The question addressed here is the pressure needed for the lattice parameter a of ScZnInO4 (R3m) to reach 3.4318 Å within 0.0020 Å. It is answered by PBE calculations run in CP2K 2026.2. Calculations are available only at 0, 2, 4 and 8 GPa.

At 0 GPa, the starting point, the value is 3.4437 Å.
So far the value is too high. It is known that pressure usually shortens the lattice parameters. The next run accordingly used 4 GPa and obtained 3.4179 Å.
A straight line through the previous two results crosses the target at about 1.8 GPa. Taking the nearest available setting, 2 GPa, yields 3.4305 Å.
With this result inside the tolerance, the search is complete.

The table that follows gives each run from the preceding description in chronological order.

| pressure (GPa) | a (Å) |
|---|---|
| 0 | 3.4437 |
| 4 | 3.4179 |
| 2 | 3.4305 |